Which of 9 crystals of space group I-4m2 has an effective hole mass of 2.9 mₑ? A deviation of up to 0.1 mₑ is accepted. The effective hole mass is computed with PBEsol in VASP 6.6.1, for one crystal after another. The table below gives the known band gap of each candidate. The values are taken from earlier calculations.

| candidate | band gap (eV) |
|---|---|
| MgCd4Te5 | 0.9 |
| Zn8Te4SeS3 | 0.9 |
| LuYP2O8 | 6.0 |
| ZrTi2GeO8 | 1.8 |
| Al5In2Sb7 | 0.8 |
| ZrTiO4 | 2.2 |
| CaLiGaP2 | 0.4 |
| Mg2ZnTe3 | 1.8 |
| Al5As4P | 1.3 |

Earlier results for crystals of space group I-4m2 show that those with a larger band gap mostly have a larger effective hole mass. This guides the choice of candidates.

Mg2ZnTe3 is calculated first. It gives 0.3 mₑ.

The value falls short of the target. A crystal with a larger band gap is chosen next: LuYP2O8, at 6.0 eV. It gives 2.8 mₑ.

This crystal is the one that was looked for. The search ends here.